Selecting from sheets that contain sulfur by electron affinity

Which of 9 sheets that contain sulfur has an electron affinity of 3.77 eV, within 0.07 eV? The electron affinity is calculated with PBE+D3 in CP2K 2026.2, one candidate at a time. Before these calculations, the structures had been relaxed with PBE+D3(BJ).

Previous calculations provide the band gap for all candidates:

| candidate | form | band gap (eV) |
|---|---|---|
| SiS2 | 2 layers | 3.2 |
| CaBiS2F | single layer | 0.7 |
| SnS2 | single layer | 1.6 |
| GaS | turned 180°, S over Ga | 2.1 |
| In2S3 | single layer | 1.1 |
| As2S3 | 2 layers | 1.7 |
| GaInS2 | 2 layers | 1.5 |
| Ga2SeS | single layer | 2.2 |
| SnSeS | 3 layers | 0.8 |

The search relies on a trend seen in earlier results for sheets that contain sulfur. Those with a larger band gap mostly have a smaller electron affinity.

In2S3 is calculated first. The result is 5.83 eV. That is too high, so the next candidate has a larger band gap: Ga2SeS, with 2.2 eV. It gives 3.82 eV. This crystal meets the target, which ends the search after two runs.